We search 12 crystals that contain actinium for a formation energy of -0.2572 eV/atom. The tolerance is 0.0600 eV/atom. Candidates are calculated one after the other with r2SCAN in the unnamed plane-wave code.

Earlier calculations provide the following values of mean nearest-neighbour distance.

```
candidate     structure  mean nearest-neighbour distance (Å)
Ac2ZnPb         Heusler                                 3.51
Ac4CdHgGe2         R-3m                                 3.43
Ac3Ge          P6_3/mmc                                 3.44
Ac4MgHgGe2         R-3m                                 3.40
Ac4BrCl3O4         I4mm                                 2.76
Ac2ZnHg         Heusler                                 3.44
AcLa3        Cu3Au type                                 3.81
Ac4AsPH4Br2        C2/m                                 2.73
Ac4LiHgGe2         R-3m                                 3.37
Ac3In          P6_3/mmc                                 3.63
Ac2ZnGe         Heusler                                 3.38
Ac3Si          P6_3/mmc                                 3.41
```

Earlier results for crystals that contain actinium show that a larger mean nearest-neighbour distance mostly goes with a higher formation energy. This guides the choice. We start with Ac4LiHgGe2. It gives -0.4805 eV/atom. Since this is too low, a crystal with a larger mean nearest-neighbour distance is taken next: Ac3Ge, with a mean nearest-neighbour distance of 3.44 Å, which gives -0.2040 eV/atom. This crystal matches the target of -0.2572 eV/atom. No further candidates are needed.